The target is a Young's modulus of 156 GPa, with a tolerance of 4 GPa, and the candidates are 13 crystals that contain nickel. Their Young's modulus is calculated one by one with SevenNet-l3i5 in SevenNet. For each candidate, the volume per atom is already known from earlier calculations. These values are listed below.

```
candidate,structure,volume per atom (Å³)
MnNiTe2,R-3m,19.774
HfFeNiSi2,Cccm,13.650
CoNi2Cu2,R3m,11.294
Fe2CoNi,Pmmm,11.429
NiRuSi2,P4/mmm,12.072
FeCoNi,Imm2,10.937
Ti2Al5Ni2Rh5,P4mm,13.620
Co3Ni,Imm2,10.712
Cd3Ni3Au2,Pmmm,16.278
NiPdGe2,Pmn2_1,15.118
Co3Ni3Cu2,P-4m2,11.124
NiAg2Sn,Pmm2,17.148
TaNbNi6,Pmm2,12.358
```

For crystals that contain nickel, it is known from earlier results that the volume per atom and the Young's modulus mostly move in opposite directions: those with a larger volume per atom tend to have a lower Young's modulus. This served as a guide in choosing.

The search begins with Fe2CoNi, for which the calculation gives 187 GPa. With the result too high, Ti2Al5Ni2Rh5 is chosen next for its larger volume per atom of 13.620 Å³. It gives 109 GPa. The last two results define a straight line that reaches the target at a volume per atom of about 12.300 Å³. Of the candidates not yet calculated, TaNbNi6 (12.358 Å³) is closest, and its result is 156 GPa. This value meets the target within the tolerance, so this crystal is the one being looked for.